Searching crystals of space group P-3m1 for a given degree of spin polarisation near the Fermi level

Which of 9 crystals of space group P-3m1 has a degree of spin polarisation near the Fermi level of 97.93 %, within 3.00 %? To answer this, the candidates are calculated one at a time with PBE+D3(BJ) in GPAW.

The table below lists the mean nearest-neighbour distance of each candidate. These values come from earlier calculations.

```
candidate	mean nearest-neighbour distance (Å)
Mn2Sb2Te5	2.89
VSnSe2S2	2.53
ZrVO4	2.04
VSnSe4	2.61
VPtSe4	2.51
VSn2Se6	2.65
V2Se2S	2.27
ZrVSe2S2	2.53
VTeS	2.45
```

The choice is guided by earlier results. For crystals of space group P-3m1, those with a larger mean nearest-neighbour distance mostly show a lower degree of spin polarisation near the Fermi level.

The search begins with VSnSe2S2, which gives 68.03 %.

The result is too low. The next candidate is V2Se2S, with a smaller mean nearest-neighbour distance of 2.27 Å. It gives 97.97 %.

This crystal fits. Two runs were made in all.